To identify a crystal with a defect formation energy of -1.329 eV (tolerance 0.200 eV) among 12 point defects in crystals that contain scandium, PBE calculations were run in CP2K 2026.2 for one candidate at a time.

The table below gives the outward shift of the neighbours for each candidate, as obtained in previous calculations.

```
candidate   crystal structure                                                                  defect  mean outward shift of neighbours (Å)
CsScBr2Cl                Cmmm  Sc vacancy, +2.25% biaxial strain in the (110) plane, cell of 29 atoms                                  0.16
ScAlGa2N4               P-42m                                     Sc-on-Al antisite, cell of 32 atoms                                  0.15
LaY2ScO6                   R3                        Sc-on-Y antisite (site 2 of 2), cell of 40 atoms                                 -0.10
Sc2GeTe4                I-4m2                              Sc vacancy (site 1 of 2), cell of 34 atoms                                  0.05
ScTe                 P6_3/mmc                              Te vacancy (site 2 of 2), cell of 31 atoms                                 -0.29
ScAl2             cubic Laves                                            Al vacancy, cell of 23 atoms                                 -0.10
ScAl2InN4                P2/m                       Sc-on-Al antisite (site 1 of 2), cell of 32 atoms                                  0.08
ScAlSb2                   R3m                                     Sc-on-Al antisite, cell of 28 atoms                                  0.13
Sc2AlGaN4              P4/mmm               N vacancy (next to 1 Al, 1 Ga and 4 Sc), cell of 31 atoms                                  0.02
Sc4SnO8                  C2/m                     O vacancy (next to 1 Sc and 2 Sn), cell of 25 atoms                                 -0.06
Sc3Al4GaN8               R-3m                     N vacancy (next to 3 Al and 3 Sc), cell of 31 atoms                                  0.05
Sc2AlN3                 P-3m1                                     Al-on-Sc antisite, cell of 24 atoms                                 -0.06
```

Earlier results for point defects in crystals that contain scandium had shown a tendency for those with a larger outward shift of the neighbours to have a lower defect formation energy, and the search made use of this.

The search began with the N vacancy in Sc3Al4GaN8, which gave 4.068 eV.

The result was too high, so a crystal with a larger outward shift of the neighbours was chosen next: the Sc vacancy in CsScBr2Cl, with an outward shift of the neighbours of 0.16 Å. It gave -1.302 eV.

With this result, the crystal that was looked for had been found.